## Screening crystals that contain nickel by shear modulus

Which of these 14 crystals that contain nickel reaches a shear modulus of 72 GPa, to within 1 GPa? To find out, we run EAM calculations in LAMMPS, one crystal after another.

Here is the mean nearest-neighbour distance for each candidate, as found in earlier calculations.

\begin{tabular}{lr}
\hline
candidate & mean nearest-neighbour distance (Å) \\
\hline
Ni3CuPt2 (P2/m) & 2.533 \\
Ni2Mo (P6\_3/mmc) & 2.494 \\
CoNi2Pt3 (C2/m) & 2.598 \\
Fe3Ni4Pt (Pmmm) & 2.492 \\
Fe3CoNi5Pt3 (Pmmm) & 2.509 \\
CoNi2Pt (R3m) & 2.503 \\
NiPd (Imma) & 2.635 \\
Al5Ni (R-3c) & 2.721 \\
CoNi6Pd (P4/mmm) & 2.500 \\
CoNi2Pd (R3m) & 2.513 \\
FeCoNi (Amm2) & 2.505 \\
Fe2Co2NiPd3 (P2/m) & 2.584 \\
Ni2PdPt (P2/m) & 2.604 \\
Fe2Ni9Pt (P-3m1) & 2.474 \\
\hline
\end{tabular}

For crystals that contain nickel, earlier calculations suggest that as mean nearest-neighbour distance rises, shear modulus tends to fall. The choice of the next candidate follows this trend.

The first candidate is CoNi2Pt, and its shear modulus comes out at 61 GPa.

Too low, so we pick a candidate with a smaller mean nearest-neighbour distance. Fe2Ni9Pt has 2.474 Å and gives 73 GPa.

That matches 72 GPa within the tolerance, so this crystal is the one, found after two runs.